The search covers 11 films with (001) faces. For each candidate, SIESTA calculates the surface energy with optB88-vdW. The target is 1.161 J/m², with a tolerance of 0.060 J/m². Earlier calculations give the mean nearest-neighbour distance for every candidate. They are listed below.

\begin{tabular}{lrrr}
\hline
candidate & crystal structure & film & mean nearest-neighbour distance (Å) \\
\hline
Ag3Sn(001) & Pmmn & 15.8 Å & 2.953 \\
ScAg2(001) & I4/mmm & 13.5 Å & 2.925 \\
ZrO2(001) & I4\_1/amd & 5.3 Å & 2.089 \\
CaCl2(001) & Pnnm & 10.3 Å & 2.673 \\
IrTe2(001) & C2/m & 9.0 Å & 2.638 \\
In(001) & I4/mmm & 18.3 Å & 3.397 \\
InN(001) & rock salt & 18.6 Å & 2.355 \\
NiSi(001) & Pnma & 11.2 Å & 2.299 \\
CdAg2(001) & Immm & 9.0 Å & 2.895 \\
FeRu(001) & Fd-3m & 5.5 Å & 2.502 \\
Ca2CuO3(001) & Immm & 6.0 Å & 2.109 \\
\hline
\end{tabular}

Earlier results cover films with (001) faces. They show that a larger mean nearest-neighbour distance mostly comes with a lower surface energy. The workflow uses this to pick candidates. The search starts with In(001). The result is 0.529 J/m². The target is higher than this result. The next choice is Ag3Sn(001), whose mean nearest-neighbour distance is smaller, at 2.953 Å. It gives 0.835 J/m². From the two latest results, a linear estimate puts the target at a mean nearest-neighbour distance of 2.480 Å. The next candidate is FeRu(001), whose mean nearest-neighbour distance is 2.502 Å. The calculation gives 2.917 J/m². The last two results define a straight line in mean nearest-neighbour distance. This line meets the target near 2.882 Å. CdAg2(001) is nearest to that, at 2.895 Å, and gives 1.157 J/m². This is the crystal the search was looking for. It was found after four runs.